**Control of formation energy in WO3 (P4/ncc) by share of W replaced by Mo**

We determine the share of W replaced by Mo at which the formation energy of WO3 (P4/ncc) reaches −2.02 eV/atom to within 0.01 eV/atom, using PBEsol calculations in the unnamed code. The search is restricted to the discrete settings 0, 25, 50, 75 and 100 %.

At 25 %, the first run returns −2.14 eV/atom.

As the result lies below the target and the direction of change is not yet known, a second calculation is carried out at 0 %. It gives −2.20 eV/atom.

A linear estimate from the two latest runs gives approximately 75 %. Running at the nearest available setting, 75 %, yields −2.02 eV/atom.

The target is reproduced within the tolerance, and the search terminates at this point.

The table below collects every run reported here, in the sequence in which it was performed.

| share replaced (%) | formation energy (eV/atom) |
|---|---|
| 25 | −2.14 |
| 0 | −2.20 |
| 75 | −2.02 |